What strain along [100] under uniaxial stress puts the uniaxial stress of Si3SnC4 (Amm2) at -5.244 GPa? Within 0.500 GPa is good enough. We try settings one by one with SevenNet-l3i5 in SevenNet 0.13.0. Runs are possible at -1.6, -0.8, +0.8 and +1.6 %. That's the full list.

First run: -0.8 %. Result: -2.454 GPa. Right now we are too high. Here is the physics: more stretching needs more tensile stress. That points to -1.6 %. The result is -4.961 GPa. That is within the tolerance. We stop here.